Which biaxial strain in the (100) plane gives SrCaFe2O6 (P4/mmm) a density of 4.70 g/cm³? The tolerance is 0.02 g/cm³. Runs with SevenNet-l3i5 in SevenNet settle this. Only the settings -3, -1.5, 0, +1.5 and +3 % are available for runs.

The search starts at -1.5 %. The value there is 4.87 g/cm³.

The value so far is too high. It is known that stretching a crystal usually lowers its density. The next setting is chosen on the side this points to. That setting is +1.5 %. It gives 4.70 g/cm³. This value counts as a match for the target of 4.70 g/cm³. The search ends here.